My aim is a crystal among 8 point defects in crystals that contain silicon with a maximum gap near the Fermi level of 3.15 eV, give or take 0.07 eV. I run r2SCAN calculations in GPAW for one candidate after another. Earlier calculations already provide the distance to the site's neighbours of each candidate. I list these values here.

```
candidate,crystal structure,defect,mean distance to neighbours (Å)
SiGe2,I-4m2,"Sn-doped, cell of 30 atoms",2.584
Si2GeC,I-42d,"As-doped, cell of 32 atoms",2.398
SiC,wurtzite,"Cl-doped, cell of 36 atoms",2.414
Si11Ge,Pmm2,"P-doped, cell of 24 atoms",2.350
Sc2SiGeO7,Cm,14.3% N,1.734
SiO2,rutile,12.5% H,1.935
SiGe,zinc blende,12.5% In,2.539
Si7Ge,P-43m,"P-doped, cell of 32 atoms",2.343
```

Earlier results for point defects in crystals that contain silicon show that those with a larger distance to the site's neighbours mostly have a smaller maximum gap near the Fermi level, and I used this to guide my choice.

The first candidate is As-doped Si2GeC, with a maximum gap near the Fermi level of 0.50 eV. The value is too low. So the next pick is SiO2 with 12.5% H, whose distance to the site's neighbours is smaller, at 1.935 Å. It gives 3.18 eV. With this result, I have found the crystal I was looking for, after two runs.